Problem: which of 10 crystals that contain selenium has a longitudinal speed of sound of 4.7 km/s, within 0.1 km/s? We calculate the longitudinal speed of sound one candidate at a time, with Stillinger-Weber in LAMMPS. Each candidate's mean atomic mass is given below. These values are known before the search begins.

\begin{tabular}{lrr}
\hline
candidate & structure & mean atomic mass (u) \\
\hline
Cd2Hg6SeS7 & Cm & 108.2 \\
ZnCd2HgSe4 & P-4m2 & 100.8 \\
Zn6Te4SeS & C222 & 84.5 \\
ZnCd3TeSeS2 & Pm & 84.2 \\
Zn3Hg3Se2S4 & P3m1 & 90.3 \\
ZnCdHgSe3 & C222\_1 & 102.5 \\
Cd3TeSeS & Pmm2 & 96.0 \\
Hg4TeSe3 & P3m1 & 145.9 \\
ZnCd3TeSe3 & Amm2 & 95.9 \\
Zn2Cd2SeS3 & Pmm2 & 66.3 \\
\hline
\end{tabular}

Earlier results give us a guide for crystals that contain selenium. In them, the mean atomic mass and the longitudinal speed of sound mostly move in opposite directions. So a higher mean atomic mass points to a lower longitudinal speed of sound.

1. The first candidate is ZnCdHgSe3. Its longitudinal speed of sound comes out as 3.7 km/s.
2. The last result lies below the target. We pick Zn2Cd2SeS3, since its mean atomic mass of 66.3 u is lower. Its result is 4.9 km/s.
3. Too high. Next comes ZnCd3TeSeS2, with a higher mean atomic mass of 84.2 u. It yields 4.4 km/s.

The results so far, together with the rule that guided the search, place the wanted crystal at a mean atomic mass between 66.3 u and 84.2 u. None of the untried candidates has a mean atomic mass in that range. The closest result was that of Zn2Cd2SeS3, at 4.9 km/s. The search therefore ends here without a match.